Looking through crystals that contain barium for a given minimum direct gap

Which of these 9 crystals that contain barium has a minimum direct gap of 2.060 eV, within 0.100 eV? We find out by running HSE06@PBE in GPAW 26.7.0 on one candidate at a time. We don't relax the structures in these runs. That step uses PBE, a different method, and happens first. We start with what we have, the mean atomic mass of every candidate:

```
candidate          mean atomic mass (u)
Ba2H3NO6 (P-62m)                     32
BaCNClO (P2_1/m)                     43
BaPbSO (R3m)                         98
BaSnS3 (P6_3/mmc)                    70
Ba2TaBiS6 (Fm-3m)                    86
Ba2I2O (Cmmm)                       109
BaSrZrSnO6 (I-4)                     53
Ba2LuNbO6 (Fm-3m)                    64
BaZrS3 (Pnma)                        65
```

We lean on a trend from earlier results. In crystals that contain barium, the ones with a higher mean atomic mass mostly show a smaller minimum direct gap, and that tells us where to look. We begin with Ba2H3NO6 and get 4.707 eV. That lands too high. We choose BaSnS3, which has a higher mean atomic mass of 70 u, and get 1.386 eV. Fitting a straight line to the last two results, we land at a mean atomic mass of roughly 62 u. Among those left, Ba2LuNbO6 is closest with 64 u, and it gives 4.831 eV. A straight line through the last two results puts the target at a mean atomic mass of about 69 u. Of the crystals left, BaZrS3 comes nearest, at 65 u, and gives 2.115 eV. That is the one we want, so we stop the search after four runs.